Here we search among 10 crystals of space group Pmn2_1 for a product of resistivity and mean free path of 12.39 ×10⁻¹⁶ Ω m². A result within 0.30 ×10⁻¹⁶ Ω m² counts as a match. We calculate the candidates one after another with PBEsol in the unnamed code. Before we begin, it helps to look at the volume per atom of each candidate. The values come from earlier calculations and are shown below.

\begin{tabular}{lr}
\hline
candidate & volume per atom (Å³) \\
\hline
NbWC & 12.911 \\
WMoC & 12.234 \\
HfTiN & 13.572 \\
PtSnSb & 23.125 \\
TiWN & 11.818 \\
VWC & 11.433 \\
ZrTiN & 13.881 \\
AuSnSb & 25.288 \\
NiSnSb & 20.276 \\
CuSnSb & 22.175 \\
\hline
\end{tabular}

Earlier results for crystals of space group Pmn2_1 show that those with a larger volume per atom mostly have a larger product of resistivity and mean free path as well. We can use this to guide our choice among the candidates. To begin, we calculate WMoC and obtain a product of resistivity and mean free path of 8.18 ×10⁻¹⁶ Ω m². Too low, so next comes CuSnSb with a larger volume per atom of 22.175 Å³, giving 12.51 ×10⁻¹⁶ Ω m². This falls within the tolerance, so the search is complete after two runs, and this crystal is our answer.